**Searching crystals that contain arsenic for a target band gap**

This page records a search among 12 crystals that contain arsenic for a band gap of 1.10 eV, with a tolerance of 0.07 eV. Each candidate is calculated in turn with rSCAN in GPAW 26.7.0. Structures were not relaxed in these runs but taken from a prior relaxation with PBE.

Below, each candidate is listed with its known mean atomic mass.

```json
[
  {"candidate": "GaInAs2", "structure": "P-4m2", "mean atomic mass (u)": 84},
  {"candidate": "Ca4LiGaAs4", "structure": "Cm", "mean atomic mass (u)": 54},
  {"candidate": "InAs", "structure": "zinc blende", "mean atomic mass (u)": 95},
  {"candidate": "AlGaSbAs", "structure": "Pmm2", "mean atomic mass (u)": 73},
  {"candidate": "Al3SbAs2P2", "structure": "Fmm2", "mean atomic mass (u)": 52},
  {"candidate": "AlGa3In2AsP5", "structure": "P1", "mean atomic mass (u)": 58},
  {"candidate": "Na5Sr2As3", "structure": "I4/mmm", "mean atomic mass (u)": 51},
  {"candidate": "Al2GaAs2P", "structure": "Imm2", "mean atomic mass (u)": 51},
  {"candidate": "LaCo2As2", "structure": "I4/mmm", "mean atomic mass (u)": 81},
  {"candidate": "Al3As2P", "structure": "P3m1", "mean atomic mass (u)": 44},
  {"candidate": "Ga5AsP4", "structure": "I-4", "mean atomic mass (u)": 55},
  {"candidate": "GaBSbAs", "structure": "R3m", "mean atomic mass (u)": 69}
]
```

Earlier results for crystals that contain arsenic show that those with a higher mean atomic mass mostly have a smaller band gap, which guides the choice.

The first candidate is InAs, and its band gap comes out as 0.00 eV. Since the value is too low, a crystal with a lower mean atomic mass comes next. That is AlGaSbAs, at 73 u, and it yields 0.39 eV. The result is too low. Choosing a lower mean atomic mass, we take AlGa3In2AsP5, whose mean atomic mass is 58 u, and get 1.57 eV. From a straight line through the last two results, the mean atomic mass we want is about 64 u. The nearest remaining candidate is GaBSbAs (69 u), giving 0.91 eV. Outcome: no match. The mean atomic mass being sought should lie between 58 u and 69 u, judging by the results and the rule behind the search, yet no untried candidate has a mean atomic mass in that interval. The best we managed was 0.91 eV, for GaBSbAs.